## Finding the biaxial strain in the (0001) plane that gives Be3CS (P3m1) a wanted volume per atom

At which biaxial strain in the (0001) plane does the volume per atom of Be3CS (P3m1) reach 9.50 Å³, within 0.04 Å³? We answer this with PBE+D3(BJ) calculations in Quantum ESPRESSO 7.5. Only the settings -3.6, -2.4, -1.2 and 0 % are available for runs.

A first run at 0 % gives 10.09 Å³. Because stretching a crystal usually gives it more volume, a value that is too high points to -2.4 %. That run gives 9.52 Å³. This meets the target within the tolerance, and the search ends.